**Tuning the lattice parameter a of Ti2ZnSi (Pmmm) by share of Ti replaced by Ta**

This section asks which share of Ti replaced by Ta gives Ti2ZnSi (Pmmm) a lattice parameter a of 2.789 Å, within 0.003 Å, and answers it with PBEsol calculations in GPAW. Calculations can be done at 0, 25, 50, 75 and 100 % and at no other setting.

The first value, obtained at 50 %, is 2.763 Å. The result falls short of the target, and a single run gives no direction. A second run at 75 % yields 2.788 Å. The result lies close enough to 2.789 Å, so the search stops after two runs.